Of 17 crystals of space group I-4, one with a band gap of 1.2 eV, within 0.2 eV, is sought. Each candidate is calculated in turn with GLLB-SC in GPAW 26.7.0. Structural relaxation was done separately, with PBEsol.

The table gives the known mean atomic mass of each candidate.

| candidate | mean atomic mass (u) |
|---|---|
| CdHgSnTe4 | 135 |
| ZnGa2S4 | 48 |
| ZrTiS4 | 45 |
| MgGa2GeN4 | 37 |
| Si4SnC5 | 29 |
| Al2HgTe4 | 109 |
| AlGaCu2Se4 | 67 |
| Si5CN8 | 19 |
| LiGeBO4 | 22 |
| ZrSi4C5 | 26 |
| Sc2CdSe4 | 74 |
| CdGePbTe4 | 129 |
| LiIn2CuTe4 | 101 |
| TiSnS4 | 49 |
| Zr2HfTiO8 | 45 |
| HfGe5N8 | 47 |
| CdHgSnSe4 | 107 |

Trend for crystals of space group I-4 from earlier results: higher mean atomic mass, mostly smaller band gap. The candidates are chosen accordingly. The first candidate is TiSnS4. Its band gap: 2.0 eV. Above the target, so the choice moves to a higher mean atomic mass. AlGaCu2Se4 (67 u) gives 1.7 eV. The linear estimate for the mean atomic mass is about 97 u, and of the remaining candidates LiIn2CuTe4 comes nearest, with 101 u. It gives 1.5 eV. Too high. Next candidate, higher in mean atomic mass: CdHgSnSe4 (107 u), with 1.1 eV. The target is 1.2 eV, and this crystal meets it. Total: four runs.